For Cd4PbSe5 (Imm2), a mean nearest-neighbour distance of 2.7213 Å is wanted, with a tolerance of 0.0007 Å. The biaxial strain in the (010) plane is changed from run to run, and the mean nearest-neighbour distance is calculated each time with PBE in VASP 6.6.1. It should be kept in mind that runs are possible at -0.75, 0, +0.75 and +1.5 % and at no other settings.

The search is started at +0.75 %, where 2.7170 Å is obtained. So far the result is too low. It is known that stretching a crystal usually moves its atoms apart. Accordingly, +1.5 % is tried next, and 2.7211 Å is obtained. The required accuracy has been reached, and the search is finished with two runs.